### Determination of the biaxial strain in the (001) plane that gives AuO2 (Fmmm) the required volume per atom

Calculations with rev-vdW-DF2 in VASP 6.6.1 are carried out at several settings of biaxial strain in the (001) plane in order to determine where the volume per atom of AuO2 (Fmmm) reaches 16.279 Å³, within 0.050 Å³. Calculations are available only at the following settings: -3, -1.5, 0, +1.5 and +3 %.

A first calculation is carried out at 0 %. It gives 16.538 Å³. The present value is too high. As stretching a crystal usually gives it more volume, the appropriate next setting is −1.5 %. The calculation at this setting gives 16.261 Å³.

As this lies within the tolerance, the search terminates here. Interpolation between the calculated points places the exact value of 16.279 Å³ at approximately −1.40 %.